Searching crystals that contain molybdenum for a chosen Young's modulus

Among 11 crystals that contain molybdenum, we look for a Young's modulus of 150 GPa, within 10 GPa. Calculations with SevenNet-l3i5 in SevenNet 0.13.0 handle one candidate at a time. The following table shows the mean nearest-neighbour distance of each candidate. These values come from earlier calculations.

| candidate | structure | mean nearest-neighbour distance (Å) |
|---|---|---|
| Co2NiMoSi8 | R3m | 2.323 |
| TiMoN | Imma | 2.079 |
| VMo2C3 | P-6m2 | 2.159 |
| CoIrMo | Imma | 2.538 |
| NiMo | P2/m | 2.621 |
| CrWMoN3 | R32 | 2.137 |
| Zn3Mo | Cu3Au type | 2.752 |
| TiMo3N4 | P2/m | 2.165 |
| Ti2NbMoN4 | P3m1 | 2.154 |
| TiCo4Mo | P-6m2 | 2.456 |
| CuAg2Mo2 | I4mm | 2.692 |

In earlier results for crystals that contain molybdenum, those with a larger mean nearest-neighbour distance mostly had a lower Young's modulus. This rule shapes which candidate comes next.

The search opens with CrWMoN3. Its Young's modulus is 348 GPa. That is too high, so the next candidate should have a larger mean nearest-neighbour distance. The choice is CoIrMo, whose mean nearest-neighbour distance is 2.538 Å. It gives 281 GPa. This is above the target. A candidate with a larger mean nearest-neighbour distance should help, and Zn3Mo has one, at 2.752 Å. Its result is 95 GPa. By a linear estimate, the target sits at a mean nearest-neighbour distance of about 2.689 Å. The best match left is CuAg2Mo2, whose mean nearest-neighbour distance is 2.692 Å. The calculation gives 108 GPa. This is below the target. A candidate with a smaller mean nearest-neighbour distance should help, and NiMo has one, at 2.621 Å. Its result is 128 GPa. What the search needed was a crystal with a mean nearest-neighbour distance between 2.538 Å and 2.621 Å. Both the results so far and the rule guiding the search point to that range. Among the candidates not yet tried, none lies inside it. NiMo came nearest, with 128 GPa.